Change in volume per atom of TiRu (CsCl type) as a function of pressure

We want the pressure that brings the change in volume per atom of TiRu (CsCl type) to −0.995 %. A deviation of up to 0.100 % is accepted. The runs use r2SCAN, in VASP. Bear in mind that the runs are limited to 2.5, 5, 7.5 and 10 GPa.

We start at 5 GPa. The result is −2.056 %.

That is too low. A second point is needed to see the trend. At 2.5 GPa the value is −1.058 %. This meets the target of −0.995 %. We stop here.